The aim is to find the pressure at which PdTe2 (CdI2 type) has a mean nearest-neighbour distance of 2.697 Å, within 0.002 Å. The runs use r2SCAN in VASP. Runs can be made at 0, 2, 4 and 8 GPa only.

A first calculation at 0 GPa yields 2.720 Å.

The result so far was too high. Since pressure usually brings the atoms closer together, the next run used 4 GPa. It gave 2.697 Å.

This is close enough to the target. The search took two runs in all.